Which of 11 aluminium-doped crystals has a substitution energy of 1.1 eV, within 0.1 eV? To find out, the substitution energy is calculated with PBEsol in GPAW, one candidate at a time.

The table shows the change in volume per atom for every candidate, taken from earlier calculations.

```
candidate   crystal structure                                                                defect  change in volume (%)
SiC                      P3m1                                            Al-doped, cell of 40 atoms                 0.804
BeGeP2                  I-42d                                            Al-doped, cell of 32 atoms                 1.802
ZnSiH2O4                   Pm                                            Al-doped, cell of 32 atoms                 0.630
TaGa3                  I4/mmm                                            Al-doped, cell of 36 atoms                -0.024
SiPbC2                  P-4m2                                            Al-doped, cell of 32 atoms                -2.401
ZrHfSi2O8               I-4m2                                            Al-doped, cell of 36 atoms                 1.102
ZnS                  wurtzite                                            Al-doped, cell of 36 atoms                 0.768
Si5Ge9                    R3m                                            Al-doped, cell of 42 atoms                 0.190
Zn3Cd3SeS5                 Cm                                            Al-doped, cell of 24 atoms                 1.832
Ga2Pt            antifluorite                                            Al-doped, cell of 24 atoms                -0.115
CoSi2                    R-3m  Al-doped, −2.25% biaxial strain in the (111) plane, cell of 24 atoms                 2.365
```

Earlier results for aluminium-doped crystals show that those with a larger change in volume per atom mostly have a higher substitution energy. This guides the choice of the next candidate.

First up is Al-doped SiC, which gives 1.7 eV. The result is too high. Aiming lower, we pick a candidate with a smaller change in volume per atom, namely Al-doped Si5Ge9 with 0.190 %, and obtain 0.4 eV. If the last two results are joined by a straight line, the target falls at a change in volume per atom of roughly 0.521 %. Of the remaining crystals, Al-doped ZnSiH2O4 (0.630 %) is nearest, and it yields 0.5 eV. That is too low, so the next candidate should have a larger change in volume per atom: Al-doped ZnS, at 0.768 %. It gives 1.1 eV. This is the crystal the search was looking for, found after four runs.